### Finding the pressure that gives Nb2VN3 (Immm) a target maximum atomic spin moment

Search over pressure for Nb2VN3 (Immm), target maximum atomic spin moment 0.771 μB within 0.006 μB, using WC in FLEUR. The input structures are PBEsol relaxed structures. Runs are possible only at 0, 1.5, 3 and 4.5 GPa.

First run at 3 GPa: 0.785 μB. The value is above target. One run does not show which way to go, so 0 GPa is tried next, giving 0.844 μB.

Away from the target. Switching to the other side, 4.5 GPa gives 0.756 μB. No match. The target of 0.771 μB sits between the results for the adjacent settings 3 GPa and 4.5 GPa, both outside tolerance. 3 GPa is closest with 0.785 μB. A straight line between the two results meets the target at roughly 3.7 GPa.